This memo records a search for the biaxial strain in the (001) plane at which Sn (diamond) has a density of 5.695 g/cm³, within 0.006 g/cm³, using GFN1-xTB in tblite. The accessible settings are limited to -1.5, -0.75, 0, +0.75 and +1.5 %.

A first calculation at 0 % returns 5.725 g/cm³.

The current value is too high. Since stretching a crystal usually lowers its density, the next run uses +0.75 %. It gives 5.698 g/cm³. The target of 5.695 g/cm³ is met within tolerance, and the search stops here.